Among 10 crystals that contain selenium, one with a formation energy of -1.71 eV/atom, within 0.03 eV/atom, was sought. Each candidate was calculated in turn with vdW-DF-cx in VASP. Earlier calculations had already given the volume per atom for every candidate, as shown in the following table.

| candidate | volume per atom (Å³) |
|---|---|
| GeSb2Se4 (R3m) | 25.30 |
| ScSe (NiAs type) | 20.12 |
| HgPbSe2 (P-4m2) | 34.18 |
| Na2Se3 (Cmc2_1) | 24.10 |
| Ti3Te5Se (R3) | 25.03 |
| InSbSe3 (R3m) | 25.81 |
| Pt3Te5Se (R3) | 23.75 |
| TiTaSe4 (P-6m2) | 20.97 |
| Na2Se2S (Cmc2_1) | 23.47 |
| TaWSe4 (P-6m2) | 20.81 |

For crystals that contain selenium, earlier results indicated that the formation energy is mostly higher where the volume per atom is larger. This was used to pick candidates. The first candidate was HgPbSe2, with a formation energy of -0.15 eV/atom. The value exceeded the target, so the search moved to a smaller volume per atom, taking ScSe (20.12 Å³). It gave -1.69 eV/atom. This was the crystal that had been looked for, and the search ended after two runs.